The question is which of 9 films with (001) faces has a net spin moment per atom of 0.821 μB, within 0.060 μB. The net spin moment per atom is calculated with PW91 in SIESTA 5.4.2, one candidate at a time. Before these calculations, all structures had been relaxed with PBEsol. Each candidate has a known density of states near the Fermi level from previous calculations. The table shows these values.

```
candidate,crystal structure,film,DOS within 0.2 eV of the Fermi level (states/eV per atom)
Mn3Fe2O5(001),–,"11 Å, Fe at the surface",0.8
Ni2Cu3(001),C2/m,10.6 Å,0.9
MnO(001),–,"11 Å, Mn at the surface",0.3
Co(001),fcc,10.4 Å,1.1
FeB(001),Pnma,9.9 Å,0.7
FeGe(001),P2_13,9.2 Å,0.9
Mg2Mn3O5(001),–,"11 Å, Mg at the surface",0.3
Mn3Co2O5(001),–,"11 Å, Co at the surface",0.6
Y4CrNi3(001),–,"11 Å, Cr at the surface",0.9
```

The choice of candidate relies on earlier results for films with (001) faces. In those results, the net spin moment per atom is mostly smaller where the density of states near the Fermi level is higher.

The first crystal tried is MnO(001), with a net spin moment per atom of 2.396 μB. This lies above the target. Next is Ni2Cu3(001), whose density of states near the Fermi level is higher, at 0.9 states/eV per atom. Its result is 0.092 μB. A straight line through the last two results puts the target at a density of states near the Fermi level of about 0.7 states/eV per atom. Of the crystals left, FeB(001) comes nearest, with 0.7 states/eV per atom. It gives 0.832 μB. This crystal meets the target. No further candidates were checked.